Search for a target minimum direct gap among crystals that contain selenium

Among 9 crystals that contain selenium, a crystal is sought whose minimum direct gap equals 0.40 eV, within 0.03 eV. Each candidate is calculated in turn with PBE+D3(BJ) in GPAW 26.7.0. Known from earlier calculations, the volume per atom of the candidates is as follows.

```
candidate,volume per atom (Å³)
YBiSe2S (R3m),26.81
MgHgSe2 (P6_3mc),27.65
Sc2Bi2Te3Se3 (Cm),28.36
HfSn2Se2S4 (Cm),23.45
In6Te4Se3S2 (Cm),29.03
ZnSe (P6_222),20.32
WMoSe4 (P-3m1),19.74
ZrSnSe4 (P-3m1),24.87
Ga5In3TeSe7 (Cm),26.99
```

Previous results show a trend within crystals that contain selenium: a larger volume per atom mostly goes with a smaller minimum direct gap. The search uses this to choose. First in line is HfSn2Se2S4. Its calculated minimum direct gap is 0.92 eV. Too high a result leads to In6Te4Se3S2, a candidate with a larger volume per atom (29.03 Å³). The calculation gives 0.31 eV. According to a linear estimate from the last two results, the target corresponds to a volume per atom of about 28.21 Å³. The nearest remaining candidate is Sc2Bi2Te3Se3, at 28.36 Å³, which yields 0.41 eV. With this value inside the tolerance, the search is complete after three runs.